At which biaxial strain in the (001) plane does Al5Ni2Ru3 (P2/m) attain a volume per atom of 12.69 Å³, within a tolerance of 0.02 Å³? Calculations with r2SCAN in VASP are used to answer this. Runs can be carried out at -0.75, 0, +0.75 and +1.5 % only.

An initial calculation at +0.75 % yields 12.82 Å³.

At this stage the result is too high. It is known that stretching a crystal usually gives it more volume. The search therefore moves to 0 %, where the calculated value is 12.70 Å³. This value agrees with the target of 12.69 Å³ within the tolerance, so no further run is required.